Here is a search problem. For InP (zinc blende), at which pressure does the Poisson's ratio come to 0.31 within 0.01? The runs use PBEsol in Quantum ESPRESSO. Only the settings 0, 2, 4 and 6 GPa are open to us, so we work with these.

We start at 0 GPa. The result is 0.29. We began at one end of the range and got a value below the target. The search can only continue in one direction now. Trying 4 GPa gives 0.33. The last two runs define a straight line that meets the target at around 2.0 GPa. At 2 GPa, the closest setting, we get 0.31. We are within the tolerance now, and the search stops.